Memo: which of the crystals of four elements meets the wanted volume per atom

This memo covers a search through 14 crystals of four elements for a volume per atom of 9.2 Å³, with a tolerance of 0.4 Å³. I run WC calculations in SIESTA on one candidate at a time. For each candidate I already have the mean atomic mass:

```
candidate,mean atomic mass (u)
MgPb2Se2S (P3m1),104.8
Li2CoGeO4 (P2/m),26.2
NaLiCu2Se2 (P4mm),52.5
Co2Ni2Si3Ge (Pm),49.0
NaLiBi2O6 (R3),54.4
HfNbW2C4 (Pmm2),85.9
Li2FeCoP2 (P-4m2),31.8
Hf2TiSiO8 (Pm),46.7
MgCd2Se2S (P3m1),73.2
MgScZr6Si8 (C2),52.6
NbAlWC (P6_3mc),78.9
BaSrPb2O6 (Fm-3m),73.5
Sr3ZrTi2O9 (P-3m1),39.6
Al3FeNi3Cu (P4mm),47.1
```

Among crystals of four elements, a higher mean atomic mass has mostly gone with a larger volume per atom in earlier results, so I chose the next candidate on that basis.

1. The first calculation, for NaLiBi2O6, gives a volume per atom of 13.7 Å³.
2. That is too high, so the next candidate should have a lower mean atomic mass. I chose Li2FeCoP2, whose mean atomic mass is 31.8 u. It gives 12.9 Å³.
3. The value lies above the target, which points to a lower mean atomic mass. The next candidate is Li2CoGeO4, with 26.2 u, and it yields 8.9 Å³.

This crystal meets the criterion, so I stopped after three runs.